Search among crystals of space group P-3m1 for a crystal with the wanted volume per atom

We are looking for a crystal with a volume per atom of 29.2 Å³, give or take 0.7 Å³, among 11 crystals of space group P-3m1. Each candidate is calculated in turn with TPSS, using VASP 6.6.1. The mean atomic mass of every candidate is already known and is listed below.

```
candidate  mean atomic mass (u)
Hf2TeN2                     103
BaMg2Bi2                    121
SiGe3                        61
Mg2CdBi2                    116
SrAl2Si2                     40
CrMoN2                       44
Sc2InN3                      41
LiAuSn2                     110
K2PtC2                       59
Na2PtC2                      53
CaZn2Sb2                     83
```

Earlier results for crystals of space group P-3m1 show that those with a higher mean atomic mass mostly have a larger volume per atom, which guides the choice here.

Starting with CrMoN2: 9.1 Å³. Below target, hence a candidate with a higher mean atomic mass: BaMg2Bi2, with 121 u, giving 34.4 Å³. A straight line through the last two results puts the target at a mean atomic mass of about 105 u. Of those left, Hf2TeN2 (103 u) is nearest, and it gives 16.4 Å³. On a straight line through the last two results, the target would lie at a mean atomic mass of roughly 116 u. Among the remaining candidates Mg2CdBi2 comes closest, with 116 u. It gives 29.0 Å³. This is the crystal we were looking for, so the search stops here.